### Locating the pressure at which AgW (CsCl type) attains a given Fermi velocity

This section reports on a search for the pressure at which AgW (CsCl type) attains a Fermi velocity of 4.135 ×10⁵ m/s, with a tolerance of 0.007 ×10⁵ m/s. All runs use LDA in Quantum ESPRESSO. The runs are restricted to 0, 2, 4 and 8 GPa, and no other settings are available.

The initial run was made at 0 GPa and produced 3.990 ×10⁵ m/s. The starting setting was the most extreme one available. Its value fell short of the target. Settings on the far side do not exist, so the search moved the other way. With 2 GPa, the value is 4.028 ×10⁵ m/s.

A straight line through the last two runs reaches the target at about 7.6 GPa. The nearest available setting is 8 GPa, which gave 4.139 ×10⁵ m/s. The tolerance is met, and the search is accordingly closed.